Among 15 crystals that contain titanium, we look for a formation energy of −2.91 eV/atom within 0.10 eV/atom, running r2SCAN calculations in VASP for one candidate at a time. The following table collects the mean nearest-neighbour distance of the candidates from earlier calculations.

```json
[
  {"candidate": "TiCo2PtSi4", "structure": "Pm", "mean nearest-neighbour distance (Å)": 2.328},
  {"candidate": "ZrHfTiN3", "structure": "P3m1", "mean nearest-neighbour distance (Å)": 2.215},
  {"candidate": "Li2TiO3", "structure": "C2/c", "mean nearest-neighbour distance (Å)": 1.983},
  {"candidate": "TiMn2Ga5", "structure": "I4/mmm", "mean nearest-neighbour distance (Å)": 2.620},
  {"candidate": "TiAu4Pt4", "structure": "Cm", "mean nearest-neighbour distance (Å)": 2.740},
  {"candidate": "Rb2TiCl6", "structure": "Fm-3m", "mean nearest-neighbour distance (Å)": 2.613},
  {"candidate": "Ti3NbSi2Ge2", "structure": "Pmm2", "mean nearest-neighbour distance (Å)": 2.688},
  {"candidate": "HfTi2SiO8", "structure": "Pm", "mean nearest-neighbour distance (Å)": 1.890},
  {"candidate": "Ba2TiPbO6", "structure": "P4/mmm", "mean nearest-neighbour distance (Å)": 2.190},
  {"candidate": "BaSrTiNbO6", "structure": "Pmmm", "mean nearest-neighbour distance (Å)": 2.170},
  {"candidate": "HfTiCN", "structure": "Cm", "mean nearest-neighbour distance (Å)": 2.171},
  {"candidate": "TiMnAlPt", "structure": "F-43m", "mean nearest-neighbour distance (Å)": 2.605},
  {"candidate": "TiTaCo3Ru3", "structure": "P4mm", "mean nearest-neighbour distance (Å)": 2.574},
  {"candidate": "SrTi2SnO6", "structure": "Fm-3m", "mean nearest-neighbour distance (Å)": 2.121},
  {"candidate": "Ti3Si2", "structure": "P4/mbm", "mean nearest-neighbour distance (Å)": 2.501}
]
```

Earlier results for crystals that contain titanium show that those with a larger mean nearest-neighbour distance mostly have a higher formation energy, and this guides the choice. For TiTaCo3Ru3, the first candidate, we get −0.12 eV/atom. Too high. We therefore turn to Li2TiO3, whose mean nearest-neighbour distance is smaller at 1.983 Å, and obtain −2.93 eV/atom. This is the crystal in question, and the search ends after two runs.